For Si5Sn7 (P3m1), the biaxial strain in the (0001) plane is sought at which the volume per atom equals 29.30 Å³ to within 0.06 Å³. The calculations use PBE in VASP 6.6.1. Runs can be carried out at the following settings only: -3, -2, -1 and 0 %.

The first run, at -1 %, gives 28.92 Å³.

As stretching a crystal usually gives it more volume, and the present result is too low, the setting 0 % lies on the appropriate side. Its run gives 29.33 Å³. This is within the tolerance, and the search ends here.